# Which of the crystals with the antifluorite structure has the wanted elastic constant C11

The task: among 12 crystals with the antifluorite structure, find one with an elastic constant C11 of 125 GPa, within 6 GPa. Each candidate is calculated in turn with SevenNet-l3i5 in SevenNet 0.13.0. We start from earlier calculations. They give the following volume per atom for the candidates.

```json
[
  {"candidate": "Co2Si", "volume per atom (Å³)": 12.05},
  {"candidate": "Ti2Ni", "volume per atom (Å³)": 16.50},
  {"candidate": "Ni2Si", "volume per atom (Å³)": 12.50},
  {"candidate": "Sr2Si", "volume per atom (Å³)": 37.90},
  {"candidate": "Pt2Si", "volume per atom (Å³)": 15.78},
  {"candidate": "Cu2S", "volume per atom (Å³)": 14.26},
  {"candidate": "Al2Au", "volume per atom (Å³)": 18.57},
  {"candidate": "Ba2Si", "volume per atom (Å³)": 43.88},
  {"candidate": "Mg2Si", "volume per atom (Å³)": 21.44},
  {"candidate": "Cu2Se", "volume per atom (Å³)": 16.35},
  {"candidate": "Ga2Au", "volume per atom (Å³)": 20.02},
  {"candidate": "Ca2Si", "volume per atom (Å³)": 30.73}
]
```

We can use a trend here. Earlier results for crystals with the antifluorite structure show that the elastic constant C11 is mostly lower where the volume per atom is larger. This points to the next candidate. We start with Ga2Au. The result is 76 GPa. That is too low. So a crystal with a smaller volume per atom comes next: Ni2Si, whose volume per atom is 12.50 Å³. It gives 206 GPa. The linear estimate is a volume per atom of about 17.19 Å³. Nearest among the rest is Ti2Ni, with 16.50 Å³. Its result is 126 GPa. That is close enough to 125 GPa. The search ends after three runs.